Screening crystals of two elements to match a target effective electron mass

Which of 10 crystals of two elements had an effective electron mass of 0.20 mₑ, within 0.01 mₑ? To find out, we calculated the effective electron mass of one candidate at a time, using PBE in Elk. As a first step, done beforehand, the crystal structures had been relaxed with PBEsol.

Before starting, we collected the minimum direct gap of every candidate from earlier calculations, as shown in the following table.

```
candidate,minimum direct gap (eV)
RbI (rock salt),3.94
Rb2Te (antifluorite),2.23
BeS (zinc blende),5.62
SrTe (rock salt),2.42
CaS (rock salt),3.12
Li2Se (antifluorite),3.50
AlN (zinc blende),4.14
Li3P (P6_3/mmc),2.13
Li2Te (antifluorite),3.27
PbTe (rock salt),0.71
```

From earlier results we knew that, for crystals of two elements, the effective electron mass mostly rose with the minimum direct gap. So when we needed a larger effective electron mass, we looked at candidates with a larger minimum direct gap.

The first candidate was RbI, and its effective electron mass came out as 0.33 mₑ. The last value was too high, so we looked for a smaller minimum direct gap. With 2.13 eV, Li3P fit, and it gave 0.29 mₑ. This was too high, so next we chose a crystal with a smaller minimum direct gap: PbTe, whose minimum direct gap is 0.71 eV. It gave 0.13 mₑ. At this point the search stopped without a match. Based on the results so far and the rule that guided the search, the crystal we wanted should have had a minimum direct gap between 0.71 eV and 2.13 eV, but none of the untried candidates fell in that range. The closest result came from PbTe, with 0.13 mₑ.